The density of SnO2 (rutile) was calculated with SIESTA at the AM05 level for several values of the biaxial strain in the (001) plane, until a value of 6.586 g/cm³ was reached within 0.010 g/cm³. No runs are possible at settings other than -0.75, 0, +0.75 and +1.5 %.

The first calculation, performed at +0.75 %, yielded 6.550 g/cm³.

The value obtained so far was too low. Since stretching a crystal usually lowers its density, the search moved to 0 %, which gave 6.615 g/cm³.

The target of 6.586 g/cm³ falls between the results obtained with 0 % and +0.75 %, which are neighbouring settings, yet neither result lies within the tolerance. The nearer value, 6.615 g/cm³, corresponds to 0 %. An estimate of approximately +0.33 % is obtained by linear interpolation.